Our task is to find the pressure for which the lattice parameter c of MgZnHg2O4 (Pmmm) comes to 6.570 Å, allowing a deviation of 0.010 Å. The calculations are done with MACE-MPA-0 in MACE 0.3.16. Only a fixed set of settings is available for the runs, namely 0, 4, 8 and 16 GPa.

A first run at 0 GPa returns 6.628 Å.
The result so far is too high. Since pressure usually shortens the lattice parameters, the next setting should lie on the side that corrects this, so we ran 8 GPa, which gave 6.513 Å.
Assuming the result changes linearly through the last two runs, the target lies at about 4.0 GPa. Using the nearest possible setting, 4 GPa, we obtain 6.567 Å.
That is close enough to the target of 6.570 Å, and no further runs were needed. In total the search took three runs.